**Tuning the lattice parameter c of NiPdGe2 (P2_1/m) by share of Ge replaced by Ga**

This section determines the share of Ge replaced by Ga at which the lattice parameter c of NiPdGe2 (P2_1/m) reaches 6.0925 Å, within 0.0050 Å, using PBEsol calculations in the unnamed code. Runs can be carried out at 0, 6.25, 12.5 and 25 %, and at no other setting.

Starting at 0 %, the calculation returns 5.9905 Å.

The value from the first run, made at the end of the available range, is too low. The search accordingly moves to the settings that remain on one side, beginning with 12.5 %, which gives 6.0340 Å.

A linear estimate from the last two results places the target near 29.3 %. The closest setting available, 25 %, yields 6.0934 Å.

This is within the tolerance, and the search ends after three runs.